Screening crystals that contain carbon by minimum direct gap

Among 8 crystals that contain carbon, one with a minimum direct gap of 2.690 eV (tolerance 0.020 eV) is sought. Each candidate is calculated separately, r2SCAN in VASP 6.6.1. The calculations used structures previously relaxed with PBE+D3(BJ).

Candidates with their known mean atomic mass:

```
candidate,structure,mean atomic mass (u)
K4PbCS,R3m,58
K4PbTeC,R3m,72
As2CO5,Imm2,30
Sb2CO5,Imm2,42
Sc2CO5,Imm2,23
SiPbCS,R3m,70
SiGe3C4,P3m1,37
K4PbSeC,R3m,65
```

In earlier results for crystals that contain carbon, mean atomic mass and minimum direct gap mostly move in opposite directions: a higher mean atomic mass goes with a smaller minimum direct gap. The next candidate is chosen on that basis.

Run 1, K4PbTeC: 1.107 eV. Too low, so a crystal with a lower mean atomic mass is next: Sc2CO5 (mean atomic mass 23 u). It gives 2.678 eV. This crystal matches the target within the tolerance, which ends the search after two runs.